I looked for the strain along [001] under uniaxial stress at which the mean nearest-neighbour distance of TiCr2S4 (C2/m) hits 2.368 Å (tolerance 0.001 Å), using PBEsol in the unnamed code. Runs are only available at -2, -1, 0, +1 and +2 %.

The first run, at 0 %, gives 2.358 Å.
The value is too low, and since stretching a crystal usually moves its atoms apart, the next run uses +1 %. It gives 2.363 Å.
A linear estimate from the last two runs points to about +2.0 %, so I ran the nearest setting, +2 %: 2.368 Å.
That is within the tolerance, so the search stops here.